**On the strain along [0001] under uniaxial stress required for a given mean nearest-neighbour distance of Si2GeC (P3m1)**

At which strain along [0001] under uniaxial stress does the mean nearest-neighbour distance of Si2GeC (P3m1) come to 2.040 Å, within 0.001 Å? Calculations with PET-OMat-S, carried out in UPET, are used to answer this. The settings for which runs can be made are limited to -3.6, -2.4, -1.2 and 0 %. Values between or beyond these cannot be calculated.

The search begins at 0 %, where the result is 2.049 Å. It is known that stretching a crystal usually moves its atoms apart. As the value so far is too high, the next setting lies on the side this indicates, and the run at −2.4 % gives 2.040 Å. This lies within the tolerance of the target value, and no further runs are needed.